Matching a target band gap within a set of films that contain gallium

Calculations with PBE, performed in VASP for one candidate at a time, are used to find which of 12 films that contain gallium has a band gap of 1.19 eV to within 0.07 eV.

Earlier calculations provide the mean nearest-neighbour distance for every candidate, as given in the following table.

```json
[
  {"candidate": "GaIn2Sb2P(010)", "crystal structure": "Imm2", "film": "20.0 Å", "mean nearest-neighbour distance (Å)": 2.61},
  {"candidate": "Al3Ga2As5(11-20)", "crystal structure": "R3m", "film": "4.1 Å", "mean nearest-neighbour distance (Å)": 2.42},
  {"candidate": "Al2Ga2SiO8(001)", "crystal structure": "C2/m", "film": "7.5 Å", "mean nearest-neighbour distance (Å)": 1.81},
  {"candidate": "Al2Ga2PN3(11-20)", "crystal structure": "P3m1", "film": "5.0 Å", "mean nearest-neighbour distance (Å)": 1.93},
  {"candidate": "Ga2Au3Sn(001)", "crystal structure": "–", "film": "10 Å, Sn at the surface", "mean nearest-neighbour distance (Å)": 2.67},
  {"candidate": "Al2GaInN4(100)", "crystal structure": "I-4", "film": "9.2 Å", "mean nearest-neighbour distance (Å)": 1.88},
  {"candidate": "Li3Al2GaO6(10-10)", "crystal structure": "P31m", "film": "4.6 Å", "mean nearest-neighbour distance (Å)": 1.77},
  {"candidate": "GaAu(100)", "crystal structure": "Pnma", "film": "6.2 Å", "mean nearest-neighbour distance (Å)": 2.64},
  {"candidate": "YSc2GaIn2N6(110)", "crystal structure": "–", "film": "10 Å, Ga at the surface", "mean nearest-neighbour distance (Å)": 2.16},
  {"candidate": "ScGaInN3(100)", "crystal structure": "P2_1/m", "film": "11.1 Å", "mean nearest-neighbour distance (Å)": 2.11},
  {"candidate": "Y2GaSn2As(010)", "crystal structure": "Amm2", "film": "4.4 Å", "mean nearest-neighbour distance (Å)": 2.88},
  {"candidate": "Al3Ga2SbAs4(11-20)", "crystal structure": "R3m", "film": "4.1 Å", "mean nearest-neighbour distance (Å)": 2.45}
]
```

For films that contain gallium, earlier results indicate that the band gap is mostly smaller where the mean nearest-neighbour distance is larger. This trend is used to choose the next candidate.

GaIn2Sb2P(010) is calculated first. Its band gap is 0.00 eV. This is too low, so a crystal with a smaller mean nearest-neighbour distance is taken next. The choice is ScGaInN3(100), with a mean nearest-neighbour distance of 2.11 Å, and it gives 0.00 eV. As the result falls short of the target, the next candidate should have a smaller mean nearest-neighbour distance. Li3Al2GaO6(10-10), at 1.77 Å, is chosen and yields 2.23 eV. According to a linear estimate based on the last two results, the target corresponds to a mean nearest-neighbour distance of about 1.93 Å. Al2Ga2PN3(11-20), at 1.93 Å, is the closest candidate remaining and gives 1.18 eV. Accordingly, this is the crystal sought, and the search is concluded.